Which share of Ga replaced by Al sets the lattice parameter b of Ga5InN6 (Cm) to a given value

Calculations with PBE+D3(BJ) in CP2K were used to find the share of Ga replaced by Al at which the lattice parameter b of Ga5InN6 (Cm) is 3.179 Å, within 0.004 Å. Only 40, 60, 80 and 100 % can be run, and nothing in between.

Starting at 60 % gives 3.205 Å. The value is above target. To find the direction, a second run at 80 % gives 3.187 Å. The change was in the right direction but too small. A run at 100 % gives 3.169 Å. No setting hits the target. 80 % and 100 % are neighbours and bracket 3.179 Å, but neither result is within the tolerance. The closest is 80 %, at 3.187 Å. Linear interpolation between the two puts the target at about 89 %.